Our task is to find, among 12 crystals of space group Pmm2 that contain sulfur, a crystal whose maximum zone-centre phonon frequency without LO shift is 227.7 cm⁻¹, within 8.0 cm⁻¹. Each candidate is calculated in turn with PET-MAD-S 1.6, using UPET 0.3.1. Each candidate's mean atomic mass is already available. The table below collects these values.

```json
[
  {"candidate": "MgPbSeS", "mean atomic mass (u)": 85.6},
  {"candidate": "ZnPbSeS", "mean atomic mass (u)": 95.9},
  {"candidate": "MgZr2PbS6", "mean atomic mass (u)": 60.6},
  {"candidate": "Cd4SeS3", "mean atomic mass (u)": 78.1},
  {"candidate": "Zr2CdPbS6", "mean atomic mass (u)": 69.4},
  {"candidate": "Pb4Te2SeS", "mean atomic mass (u)": 149.4},
  {"candidate": "GaCuSeS", "mean atomic mass (u)": 61.1},
  {"candidate": "Zn4SeS3", "mean atomic mass (u)": 54.6},
  {"candidate": "BeCdSeS", "mean atomic mass (u)": 58.1},
  {"candidate": "Hg4SeS3", "mean atomic mass (u)": 122.2},
  {"candidate": "Zn4TeSe2S", "mean atomic mass (u)": 72.4},
  {"candidate": "SrZr2PbS6", "mean atomic mass (u)": 67.0}
]
```

For crystals of space group Pmm2 that contain sulfur, earlier results suggest that mean atomic mass and maximum zone-centre phonon frequency without LO shift mostly move in opposite directions. A candidate with a higher mean atomic mass is therefore likely to have a lower maximum zone-centre phonon frequency without LO shift, and we choose accordingly.

The search opens with Zn4SeS3. Its maximum zone-centre phonon frequency without LO shift is 327.4 cm⁻¹. Since we are above the target, we choose a crystal with a higher mean atomic mass. MgPbSeS, at 85.6 u, gives 313.4 cm⁻¹. Too high, then, and so the next candidate should have a higher mean atomic mass. We take Hg4SeS3 (122.2 u) and find 264.9 cm⁻¹. The result is above the target. We therefore try Pb4Te2SeS, with a higher mean atomic mass of 149.4 u, and obtain 162.7 cm⁻¹. The search stops here without finding the crystal. The rule we followed, together with what we have computed, points to a mean atomic mass between 122.2 u and 149.4 u, but no candidate left to try has a value there. Of the crystals examined, Hg4SeS3 came nearest, with 264.9 cm⁻¹.